# HfZnP2 (R3m): finding the right pressure for a target lattice parameter a

Here's the question. At what pressure does the lattice parameter a of HfZnP2 (R3m) reach 3.999 Å, within 0.003 Å? We answer it with PBEsol calculations in GPAW. Runs are possible at 0, 1, 2 and 4 GPa. That's the full list.

We start at 2 GPa. That gives 3.966 Å. The last value was too low. We know pressure usually shortens the lattice parameters. That tells us the side to search. 1 GPa is next, and it gives 3.983 Å. Draw a straight line through the last two runs. It hits the target at about 0.1 GPa. The nearest setting we can use is 0 GPa. There we get 4.000 Å. That is within the tolerance. We stop here.

Let's put all the runs in one table, first to last.

```
pressure (GPa)  a (Å)
2               3.966
1               3.983
0               4.000
```